### Finding the biaxial strain in the (001) plane that gives SnSiO4 (Cmmm) a chosen mean nearest-neighbour distance

This example asks at which biaxial strain in the (001) plane the mean nearest-neighbour distance of SnSiO4 (Cmmm) equals 1.8352 Å, to within 0.0008 Å. We answer it by calculations in UPET 0.3.1 with PET-OMAD-S. Calculations are available only at the following settings: -0.5, 0, +0.5 and +1 %.

The first run, at 0 %, gives 1.8371 Å. The value so far is too high. Since stretching a crystal usually moves its atoms apart, the next setting should lie on the side this indicates, so we try -0.5 %. It gives 1.8329 Å. No available setting meets the target. The neighbouring settings -0.5 % and 0 % give results on either side of 1.8352 Å, yet both fall outside the tolerance. The nearest is 0 %, with 1.8371 Å, and linear interpolation between the two places the target at about -0.23 %.